# Adjusting share of Ga replaced by Al to set the mean nearest-neighbour distance of GaSb (zinc blende)

Calculations with PBE+D4 in CP2K 2026.2 were used to find the share of Ga replaced by Al that brings the mean nearest-neighbour distance of GaSb (zinc blende) to 2.668 Å within 0.001 Å. Within this data set, the setting takes the values 0, 25, 50, 75 and 100 % only.

The first run, at 75 %, gives 2.664 Å. This is below the target. A single run does not show which direction to take, so a second run was made at 25 %, giving 2.659 Å. The last step went in the wrong direction, so the next run was made on the other side, at 100 %. It gives 2.667 Å. The deviation from the target of 2.668 Å is within the tolerance, and the search ends after three runs.